The question for this entry: at which strain along [010] under uniaxial stress does the mean nearest-neighbour distance of TiO2 (C2/m) reach 1.881 Å, within 0.001 Å? We answer it with SevenNet-0 calculations in SevenNet 0.13.0. Runs are possible only at 0, +1.2, +2.4 and +3.6 %.

Starting point: 0 %, which gives 1.866 Å.

The current result is too low. It helps to recall that stretching a crystal usually moves its atoms apart. Following that, we moved to +2.4 %, with a result of 1.878 Å.

The value moved toward the target but did not reach it, so we push on to +3.6 %. The result is 1.881 Å.

This is within the tolerance, and the search is complete after three runs.